Exercise: setting the maximum zone-centre vibration frequency of PbSe2 (I4/mcm) by changing the share of Se replaced by S

At which share of Se replaced by S does the maximum zone-centre vibration frequency of PbSe2 (I4/mcm) reach 438.46 cm⁻¹, within 9.00 cm⁻¹? We answer this with PET-MAD-S 1.6 calculations in UPET 0.3.1. The available runs cover 0, 25, 50, 75 and 100 %, and no other settings.

Starting at 25 %, we obtain 337.98 cm⁻¹. We are below the target. To find out which direction helps, we run at 75 % as well, which gives 440.46 cm⁻¹.

We are within the tolerance now, so the search stops here after two runs. By interpolation, the setting for exactly 438.46 cm⁻¹ is about 74.0 %.